At which thickness of a film with (001) faces does the mean nearest-neighbour distance of MoGe2 (Pnma) reach 2.521 Å, within 0.003 Å? We answer this with calculations using PBEsol in GPAW. Runs are available at 4.3, 8.5, 12.8 and 17.1 Å and at no other settings.

A first calculation at 12.8 Å yields 2.572 Å. The value is above the target, but a single run does not show the direction. A second run at 8.5 Å gives 2.568 Å.

That was a step the right way but too small. Going on to 4.3 Å gives 2.522 Å. This result is close enough to the target, so the search stops after three runs.